The question now is which of 11 crystals that contain tin has a mean nearest-neighbour distance of 2.21 Å, to within 0.03 Å. I calculate the mean nearest-neighbour distance with PBE in VASP 6.6.1, one candidate at a time.

Each candidate comes with a known mean atomic mass, given in this table.

| candidate | mean atomic mass (u) |
|---|---|
| PbSnS2 (P4/mmm) | 97.51 |
| VSnPbC (P3m1) | 97.22 |
| Hf2Sn2PI (P4mm) | 125.38 |
| BaSrSnPbO6 (P3m1) | 64.69 |
| CdSn4Te4S (R3m) | 112.97 |
| Ge6SnTe6Se (Cm) | 99.93 |
| Zn3Pt3SiSn (Amm2) | 116.02 |
| CdSnTeSe (P3m1) | 109.42 |
| SiGeSnSe6 (Cc) | 77.03 |
| Ge3Sn (P6_3mc) | 84.15 |
| Si5SnC6 (P3m1) | 27.60 |

Earlier results tell me that, for crystals that contain tin, the mean nearest-neighbour distance mostly follows the mean atomic mass. This guides which candidate I try next.

1. Starting with PbSnS2, I get 2.96 Å.
2. That is too high, so I turn to a crystal with a lower mean atomic mass: Si5SnC6, at 27.60 u. It gives 1.90 Å.
3. That is too low, so I turn to a crystal with a higher mean atomic mass: BaSrSnPbO6, at 64.69 u. It gives 2.21 Å.

That meets the target 2.21 Å within the tolerance, so the search ends with this crystal.